### Finding the strain along [100] under uniaxial stress that gives KNbO3 (Amm2) a chosen electronic permittivity

The goal is an electronic permittivity of 5.03 for KNbO3 (Amm2), with a tolerance of 0.02. We vary the strain along [100] under uniaxial stress and calculate each case with PBE in VASP. Runs can only be made at -2, -1, 0, +1 and +2 %.

A first calculation at +1 % gives 5.25. The result is too high, but one point alone does not show the direction. A second run at +2 % gives 5.36. Drawing a straight line through the last two results, we expect the target near −1.0 %. We run at −1 %, the closest setting available, and obtain 5.02. The result lies within the tolerance, so no further runs are needed.